This search looks for the pressure that brings the mean nearest-neighbour distance of Zr3HfO8 (P4/mmm) to 2.1636 Å, with a tolerance of 0.0008 Å, using PET-OMAD-S+D3(BJ) calculations run in UPET. Only the settings 0, 1.5, 3, 4.5 and 6 GPa were available for the runs.

Starting at 1.5 GPa, we obtain 2.1712 Å.

With the value too high, the choice of the next setting follows from the fact that pressure usually brings the atoms closer together. Accordingly, 3 GPa is tried next, and it yields 2.1673 Å.

Drawing a straight line through the two most recent points gives roughly 4.4 GPa for the target. The closest setting we can use is 4.5 GPa, and it yields 2.1635 Å.

This lies within the tolerance, which completes the search.

The complete set of runs, in order of execution, is given in the table that follows.

| pressure (GPa) | mean nearest-neighbour distance (Å) |
|---|---|
| 1.5 | 2.1712 |
| 3 | 2.1673 |
| 4.5 | 2.1635 |